### A search among crystals that contain antimony for a wanted value of minimum direct gap

Among 10 crystals that contain antimony, I looked for one with a minimum direct gap of 0.844 eV (within 0.020 eV), calculating candidates one by one with optB88-vdW in CP2K. These values refer to structures relaxed beforehand with PBE+D3(BJ). Below, the candidates are listed with their mean atomic mass, known in advance.

| candidate | structure | mean atomic mass (u) |
|---|---|---|
| BiSb3Te3Se3 | R3m | 119 |
| Bi3SbTe5Se | Pm | 147 |
| SbI3Cl8 | P-1 | 66 |
| ScSb3Te3Se3 | R3m | 103 |
| BiSbS3 | P2_1/m | 85 |
| Bi2Sb2Te4SeS | Cm | 128 |
| BiSbTe2Se | R3m | 133 |
| Sb3AsTe3Se3 | R3m | 106 |
| ScSbTeSe2 | R3m | 90 |
| Sb2Te3 | Pnma | 125 |

Earlier results for crystals that contain antimony show that those with a higher mean atomic mass mostly have a smaller minimum direct gap, and this is used to guide the choice of candidates.

The first candidate is Bi2Sb2Te4SeS, with a calculated minimum direct gap of 0.344 eV.

Too low, so SbI3Cl8 was next, as its mean atomic mass of 66 u is lower. The result was 0.907 eV.

A linear estimate from the last two points places the target near a mean atomic mass of 73 u. The closest remaining candidate is BiSbS3, at 85 u, which yielded 0.538 eV.

After three runs, the search has not found a suitable crystal. The results and the guiding rule place the wanted mean atomic mass between 66 u and 85 u, yet no candidate left to try lies in that interval. The nearest value came from SbI3Cl8, with 0.907 eV.